## A screen of crystals of 5 elements for a chosen effective electron mass

Using PBEsol in VASP, we calculate the effective electron mass of 8 crystals of 5 elements one by one until a value of 0.32 mₑ, within 0.01 mₑ, is found.

As a starting point, the table below gives the band gap of each candidate, taken from earlier calculations.

| candidate | band gap (eV) |
|---|---|
| Sc6Al4GaInN12 (P-1) | 1.037 |
| Y6Sc4GaInN12 (C2/m) | 0.368 |
| Mg2Zn4GaIn3O12 (Pm) | 0.711 |
| Mg3ZnSi2Ge2N8 (P1) | 3.116 |
| MgSc2Al2CdO8 (Pm) | 2.897 |
| Al4GaSb2AsP2 (C2) | 0.692 |
| NaLiAsPN4 (I-4) | 3.900 |
| AlGaAg2Se2S2 (C2) | 1.061 |

For crystals of 5 elements, earlier results indicate that the effective electron mass is mostly larger when the band gap is larger. The search makes use of this.

A first calculation for NaLiAsPN4 yields 0.52 mₑ. The value exceeds the target, so we turn to a smaller band gap and calculate AlGaAg2Se2S2 (1.061 eV), which yields 0.13 mₑ. The result lies below the target. Moving to a larger band gap, we calculate MgSc2Al2CdO8 (band gap 2.897 eV) and find 0.46 mₑ. For the wanted crystal, the guiding rule and the computed results point to a band gap in the range from 1.061 eV to 2.897 eV. None of the candidates not yet tried lies within that range, and so the search stops after the three runs. The nearest value we obtained was 0.46 mₑ, for MgSc2Al2CdO8.